Setting the uniaxial stress of LaScTa2O8 (Cm) by strain along [100] under uniaxial stress

Which strain along [100] under uniaxial stress gives LaScTa2O8 (Cm) a uniaxial stress of -1.63 GPa? A deviation of up to 0.20 GPa is accepted. The uniaxial stress is calculated with PBEsol in VASP. Calculations can be done for -2, -1, +1 and +2 % and for no other setting.

At +1 %, the result is 1.05 GPa. The value so far is too high. Since more stretching needs more tensile stress, the next setting is -1 %. It gives -1.12 GPa.

The value is still short of the target, though moving the right way. The next run, at -2 %, gives -2.31 GPa. -2 % and -1 % are neighbours, and the target of -1.63 GPa falls between their results. Neither is close enough. The better of the two is -1 %, at -1.12 GPa. Between them, a straight line crosses -1.63 GPa at about -1.4 %.